The problem is to find which of 16 crystals that contain yttrium has an effective hole mass of 1.16 mₑ, within 0.06 mₑ. The effective hole mass is calculated with PBEsol in SIESTA, for one candidate at a time. The structures on which these results rest had been relaxed with r2SCAN beforehand. The band gap of each candidate is known from earlier calculations and is listed in the following table.

| candidate | structure | band gap (eV) |
|---|---|---|
| YGaO3 | Pnma | 3.89 |
| Y2ScInN4 | Cm | 0.84 |
| YNbSiGeO8 | I-4m2 | 2.74 |
| Y2ScAlO6 | P-6m2 | 3.06 |
| YSc2InN4 | Cmmm | 0.69 |
| Ba2YScSe5 | Cmc2_1 | 1.51 |
| La2YAlO6 | C2/m | 3.87 |
| LuYAl2O6 | P2_1/c | 2.76 |
| YTaO4 | P-4m2 | 2.26 |
| Y2ScInN4 | P4mm | 0.34 |
| YAl4N5 | C2/m | 1.70 |
| YScNb2O8 | P2 | 3.48 |
| YSc4InN6 | C2/m | 0.70 |
| YSc4GaN6 | Cm | 0.36 |
| Y4InN5 | R-3m | 0.63 |
| Y2ScAlN4 | Cm | 0.48 |

Earlier results for crystals that contain yttrium show that those with a larger band gap mostly have a larger effective hole mass as well. This guides the choice of the next candidate.

The search starts at Ba2YScSe5, whose calculated effective hole mass is 0.46 mₑ. Too low a value calls for a larger band gap. The next candidate is LuYAl2O6, at 2.76 eV, and it yields 1.20 mₑ. The value is within the tolerance of the target, and this crystal is the one sought.